Calculations with PBE in VASP are used to find at which biaxial strain in the (001) plane the maximum atomic spin moment of MnNi5Pt6 (P4/mmm) comes to 3.73 μB, within 0.01 μB. Runs could be performed at -1, 0, +1 and +2 % and at no other settings.

The first run, at 0 %, gives 3.67 μB. This is too low, and one run does not show which way to go, so a second run is made at +1 %. It gives 3.71 μB.

The direction was right, the distance not. At +2 %, further along, the value is 3.73 μB. That result is within the tolerance, and no further runs were needed.